**Finding the strain along [001] under uniaxial stress that gives W3MoS8 (Imm2) the wanted density**

The aim is to find the strain along [001] under uniaxial stress at which W3MoS8 (Imm2) reaches a density of 7.083 g/cm³, to within 0.008 g/cm³. We use PBE+D3(BJ) calculations, run in VASP. We can only run the calculation at -1.2, 0, +1.2 and +2.4 %.

To begin with, we calculate at +1.2 % and get 7.141 g/cm³. So far the result is too high. We know that stretching a crystal usually lowers its density, and that points the search toward +2.4 %. The run with +2.4 % gave 7.086 g/cm³. That falls within the tolerance, which finishes the search after two runs.